Runs with PBE+D3(BJ)-ATM in the unnamed code are used to find the pressure that brings the lattice parameter a of Cu6PtIr3 (P-6m2) to 2.640 Å, within 0.001 Å. Calculations are available only at 0, 2, 4, 6 and 8 GPa.

At 0 GPa, the first run gives 2.660 Å. So far the result is too high, and pressure usually shortens the lattice parameters. The search therefore continues with 4 GPa, giving 2.646 Å. Through the last two results, a straight line meets the target at about 5.7 GPa, so the next run is at 6 GPa. It gives 2.640 Å. This is within the tolerance, so the search ends after three runs.